## Finding a target band gap among crystals that contain oxygen

The question was which of 15 crystals that contain oxygen had a band gap of 1.450 eV, within 0.200 eV. We calculated the band gap one candidate at a time, with r2SCAN in the unnamed code. The table shows the formation energy of the candidates, as found in earlier calculations.

```
candidate,formation energy (eV/atom)
BiIO (Pnma),-1.04
Sr3MgO4 (P4/mmm),-2.79
Hf2TiO6 (C222),-3.33
La2AlInO6 (R-3),-3.16
NaLaZr2O6 (P4/mmm),-3.43
SrNiSO2 (Cmcm),-1.53
SrCa3O4 (Pm-3m),-3.12
Hf4C3O (R-3m),-1.54
SnSiO4 (Pnc2),-2.23
Ru3WO8 (Immm),-1.47
CeO2 (I4_1/amd),-3.52
Sr2ZrSnO6 (P4/mcc),-3.04
SrAlGaGe2O8 (P3),-2.42
MgZn7O8 (Amm2),-1.78
BaZrAl2O6 (R32),-3.15
```

Earlier results for crystals that contain oxygen showed a pattern. Those with a higher formation energy mostly had a smaller band gap. This guided the choice.

NaLaZr2O6 was calculated first. The band gap was 3.727 eV. This was too high. We picked SnSiO4, with a higher formation energy of -2.23 eV/atom. The result was 3.352 eV. That was too high. So a crystal with a higher formation energy came next: Ru3WO8, with -1.47 eV/atom. It gave 0.000 eV. The linear estimate gave a formation energy of about -1.80 eV/atom. MgZn7O8, at -1.78 eV/atom, was the nearest candidate left. Its result was 1.404 eV. This crystal met the target of 1.450 eV. The search ended.